At which share of Al replaced by In does the mean nearest-neighbour distance of AlN (wurtzite) reach 2.17 Å, within 0.01 Å? MACE-MPA-0+D3(BJ) calculations in MACE answer this. The answer is limited to the computed settings, which are 0, 16.7, 66.7, 83.3 and 100 %.

At 66.7 %, the starting point, the result is 1.98 Å. Too low so far. A second run at 100 % fixes the direction and gives 2.17 Å. This value is close enough to 2.17 Å, so no further runs are needed. Total: two runs.